I looked for the biaxial strain in the (001) plane that brings the maximum zone-centre phonon frequency without LO shift of Ba4Zr3SnO12 (P4/mmm) to 707 cm⁻¹, within 3 cm⁻¹, using PBEsol in the unnamed code. For reference, the setup only allows runs at -2, -1, 0, +1 and +2 %.

First run: 0 %, giving 720 cm⁻¹. Too high. With only one point it isn't clear which way to move, so I tried +1 % next and got 733 cm⁻¹.

Going by a straight line through the previous two points, the target should be near −1.0 %. At −1 %, the nearest setting on offer, the result is 705 cm⁻¹. Good enough, as it's inside the tolerance, and the search ends there.

Here are all the runs described above, in the order I ran them:

| strain (%) | max. phonon at Γ, no LO shift (cm⁻¹) |
|---|---|
| 0 | 720 |
| 1 | 733 |
| −1 | 705 |